At which thickness of a film with (010) faces does the mean nearest-neighbour distance of MgZnO2 (Pmc2_1) reach 1.947 Å, within 0.003 Å? Calculations with PBEsol in the unnamed plane-wave code answer this. The choice is limited to 5.6, 11.2, 16.8 and 22.4 Å, since runs are possible only there.

At 16.8 Å, the first run gives 1.942 Å. Too low, but a single run gives no direction. A second run at 11.2 Å gives 1.929 Å.

Wrong direction: the next run, at 22.4 Å on the other side, gives 1.949 Å. This meets the target of 1.947 Å within the tolerance after three runs.

All runs described above are collected here in order.

```
thickness (Å)  mean nearest-neighbour distance (Å)
16.8                                         1.942
11.2                                         1.929
22.4                                         1.949
```